## Computational search for a given elastic constant C11 in crystals that contain magnesium

Among 9 crystals that contain magnesium, one with an elastic constant C11 of 204 GPa, within 6 GPa, is sought. The elastic constant C11 is calculated for one candidate at a time at the MACE-MPA-0 level with MACE 0.3.16. The following table lists the candidates together with their volume per atom, taken from earlier calculations.

| candidate | volume per atom (Å³) |
|---|---|
| BaMg2Sb2 (P-3m1) | 32.7 |
| Mg2AlCuS4 (I-42m) | 20.9 |
| MgAlAu2 (P6_3/mmc) | 18.2 |
| Mg4SiPbO8 (F-43m) | 11.1 |
| Mg4HgO5 (R-3m) | 10.6 |
| MgO (wurtzite) | 12.1 |
| Mg3ZnSe4 (P-6m2) | 24.7 |
| Lu2MgIn (Heusler) | 25.3 |
| MgCd2SeS2 (P3m1) | 26.5 |

The choice of candidates is guided by earlier results for crystals that contain magnesium, in which those with a larger volume per atom mostly show a lower elastic constant C11.

Calculation of the first candidate, Mg3ZnSe4, gives 77 GPa.

Since this result is too low, a crystal with a smaller volume per atom is selected next: Mg4SiPbO8, with 11.1 Å³, which gives 213 GPa.

From a straight line through the two most recent results, a volume per atom of about 12.0 Å³ is expected to meet the target. MgO (12.1 Å³) comes closest among those left and gives 204 GPa.

The target of 204 GPa is thus met by this crystal, and no further candidates were examined.